Among 11 crystals of two elements, we look for one with a band gap of 5.193 eV, to within 0.200 eV. Candidates are calculated one after another with PBE in ABINIT. The structures used here come from an earlier relaxation with PBEsol.

Each candidate comes with its mean atomic mass, which is already known:

```
candidate	mean atomic mass (u)
Si9Ge (I-4m2)	32.54
TiO2 (I4_1/amd)	26.62
InBi (CsCl type)	161.90
SiO2 (P3_221)	20.03
WSi2 (I4/mmm)	80.00
Si5Sn3 (P-43m)	62.07
BN (wurtzite)	12.41
TeO3 (R-3c)	43.90
K3Sb (Fm-3m)	59.76
Ta3Cu (Cu3Au type)	151.60
Ti3Ag5 (P4/mmm)	85.37
```

Guide for the search: in earlier results for crystals of two elements, a higher mean atomic mass mostly came with a smaller band gap.

1. Starting with TeO3, the band gap comes out as 1.317 eV.
2. The value falls short of the target. A crystal with a lower mean atomic mass is next, BN with 12.41 u, and it gives 5.170 eV.

The match is within the tolerance, so the search over crystals is complete.